## Search among films with (11-20) faces that contain arsenic for a target work function

Goal: find which of 10 films with (11-20) faces that contain arsenic has a work function of 4.5 eV, within 0.1 eV. Candidates are calculated one at a time with PBE in VASP 6.6.1.

Earlier calculations have already provided the mean nearest-neighbour distance of every candidate:

| candidate | crystal structure | film | mean nearest-neighbour distance (Å) |
|---|---|---|---|
| NiSnAs2(11-20) | R3m | 8.0 Å | 2.46 |
| Ta2AsP(11-20) | P-6m2 | 6.7 Å | 2.51 |
| AlInSbAs(11-20) | R3m | 7.9 Å | 2.67 |
| As(11-20) | – | 10 Å, As at the surface | 2.43 |
| Ni4As2ICl(11-20) | – | 8 Å, Cl at the surface | 2.34 |
| LuYBiAs(11-20) | R3m | 8.4 Å | 2.86 |
| CoNiAs2(11-20) | P-3m1 | 9.0 Å | 2.33 |
| B4AsPN2(11-20) | P3m1 | 4.4 Å | 1.61 |
| SrIn2As2(11-20) | P6_3/mmc | 6.5 Å | 2.73 |
| NaSn2As2(11-20) | R-3m | 8.1 Å | 2.75 |

Earlier results show that for films with (11-20) faces that contain arsenic the mean nearest-neighbour distance and the work function mostly move in opposite directions: a larger mean nearest-neighbour distance, a smaller work function. The choice follows this rule.

The first candidate is Ni4As2ICl(11-20), with a work function of 5.2 eV.

The result is above the target, so the next candidate has a larger mean nearest-neighbour distance. LuYBiAs(11-20), at 2.86 Å, gives 3.9 eV.

A straight line through the last two results puts the target at a mean nearest-neighbour distance of about 2.62 Å. Of the remaining candidates, AlInSbAs(11-20) comes nearest (2.67 Å) and gives 3.9 eV.

The result is below the target, so the next candidate has a smaller mean nearest-neighbour distance. As(11-20), at 2.43 Å, gives 4.7 eV.

The last two results, joined by a straight line, point to a mean nearest-neighbour distance near 2.49 Å. Among those left, Ta2AsP(11-20) at 2.51 Å is closest, and it gives 4.4 eV.

This crystal fits the target within tolerance, so the search stops here.